### A target minimum direct gap among crystals that contain potassium

The search looks among 14 crystals that contain potassium for one with a minimum direct gap of 2.26 eV, within 0.07 eV. Each candidate is calculated in turn with LDA (VWN) in FLEUR MaX-R8.1. The calculations used structures relaxed beforehand with r2SCAN.

The mean atomic mass of each candidate is already known. It is listed below.

```json
[
  {"candidate": "KCdP", "structure": "P4/nmm", "mean atomic mass (u)": 61},
  {"candidate": "K4AgAuBi2", "structure": "C2/m", "mean atomic mass (u)": 110},
  {"candidate": "KInS2", "structure": "I4/mcm", "mean atomic mass (u)": 55},
  {"candidate": "K2O", "structure": "antifluorite", "mean atomic mass (u)": 31},
  {"candidate": "K2Se", "structure": "antifluorite", "mean atomic mass (u)": 52},
  {"candidate": "KSnI3", "structure": "cubic perovskite", "mean atomic mass (u)": 108},
  {"candidate": "KLaTi2O6", "structure": "Fm-3m", "mean atomic mass (u)": 37},
  {"candidate": "KTi2BiO6", "structure": "Fm-3m", "mean atomic mass (u)": 44},
  {"candidate": "KTaO2", "structure": "P6_3/mmc", "mean atomic mass (u)": 63},
  {"candidate": "K2NaRhF6", "structure": "Fm-3m", "mean atomic mass (u)": 32},
  {"candidate": "KScTi2O6", "structure": "Fm-3m", "mean atomic mass (u)": 28},
  {"candidate": "KTaO3", "structure": "cubic perovskite", "mean atomic mass (u)": 54},
  {"candidate": "K2Te", "structure": "antifluorite", "mean atomic mass (u)": 69},
  {"candidate": "KPt2S3", "structure": "R-3m", "mean atomic mass (u)": 88}
]
```

Earlier results for crystals that contain potassium show that those with a higher mean atomic mass mostly have a smaller minimum direct gap. This trend guided the choice of candidates. KTaO2 is calculated first. Its minimum direct gap comes out as 1.03 eV. This lies below the target. A lower mean atomic mass is needed. K2O has 31 u and gives 2.24 eV. The crystal meets the condition. The search took two runs.